For Y2ScInN4 (I4/mmm), the biaxial strain in the (110) plane is sought at which the mean nearest-neighbour distance amounts to 2.3243 Å, with a tolerance of 0.0030 Å. Calculations with PBE in the unnamed plane-wave code serve to find it. The settings open to calculation are restricted to -2, -1, 0, +1 and +2 %.

The starting point is 0 %, for which 2.3312 Å is found. The value obtained so far is too high. Since stretching a crystal usually moves its atoms apart, the next run is made at -2 %, which gives 2.3004 Å.

Since the target falls between the values obtained at -2 % and 0 %, a run at -1 %, which lies between these settings, follows. The result is 2.3185 Å. The target of 2.3243 Å lies between the results for the neighbouring settings -1 % and 0 %, but neither result falls within the tolerance. The closest is obtained at -1 %, with 2.3185 Å. A linear interpolation between the two results reaches the target at about -0.5 %.